The question is this. At which pressure does the elastic constant C44 of BAsO4 (I-4) reach 62.2 GPa, within 1.0 GPa? We answer it with calculations using PBEsol in Quantum ESPRESSO. Runs can only be made at 0, 3, 6 and 9 GPa.

The first run, at 0 GPa, gives 49.1 GPa.

The opening run, at one extreme of the settings, fell short of the target. Because of this, only settings on one side are left. We try 3 GPa next and obtain 54.9 GPa.

Following the straight line through the last two runs leads to about 6.8 GPa. So the next run is at 6 GPa, which yields 62.7 GPa.

This is within the tolerance of the target, so the search ends after three runs.